The transverse strain of Cd2HgTe2S (Imm2) is to reach 0.53 %, within 0.07 %, by choice of the strain along [001] under uniaxial stress. Runs use r2SCAN in VASP 6.6.1. No settings other than -1.6, -0.8, +0.8 and +1.6 % are available for runs.

At +1.6 % the result is -0.64 %.
The current value is too low. It is known that a crystal that is stretched in one direction usually shrinks across it. The next setting is therefore +0.8 %, giving -0.29 %.
A straight line through the last two runs reaches the target at about -1.07 %. The nearest available setting, -0.8 %, gives 0.32 %.
By a straight line through the last two runs, the target lies near -1.35 %. At -1.6 %, the nearest available setting, the result is 0.65 %.
The search ends without a match. The results for -1.6 % and -0.8 %, which are neighbours, bracket 0.53 %, yet both fall outside the tolerance. The closest is -1.6 % at 0.65 %, and linear interpolation puts the target near -1.31 %.